Selecting among films that contain aluminium by surface energy

The question to be answered is which of 9 films that contain aluminium has a surface energy of 2.497 J/m², within 0.040 J/m². The surface energy is calculated for one candidate at a time with rigid-ion Morse in LAMMPS.

Earlier calculations give the mean nearest-neighbour distance of the candidates, which is tabulated below.

| candidate | crystal structure | film | mean nearest-neighbour distance (Å) |
|---|---|---|---|
| Al2O3(001) | C2/m | 21.7 Å | 1.728 |
| ScAlMgO4(11-20) | R3m | 8.1 Å | 1.895 |
| Al2SiGeO7(010) | Cm | 7.8 Å | 1.696 |
| Li5AlO4(010) | Pmmn | 12.8 Å | 1.835 |
| AlCuO2(11-20) | P6_3/mmc | 5.8 Å | 1.788 |
| Al4GeO8(001) | C2/m | 15.2 Å | 1.749 |
| ScAlO3(11-20) | R-3 | 7.6 Å | 1.852 |
| Al2Si2O7(001) | C2/c | 4.4 Å | 1.593 |
| CaAl2O4(010) | P2_1/m | 3.8 Å | 1.912 |

For films that contain aluminium, earlier results indicate that the surface energy is mostly lower where the mean nearest-neighbour distance is larger. This trend is used in choosing the next candidate.

Al4GeO8(001) is calculated first. The result is 2.408 J/m². This is too low, so a crystal with a smaller mean nearest-neighbour distance is taken next: Al2O3(001), whose mean nearest-neighbour distance is 1.728 Å. It gives 2.475 J/m². The search is concluded here, as this crystal gives the required value.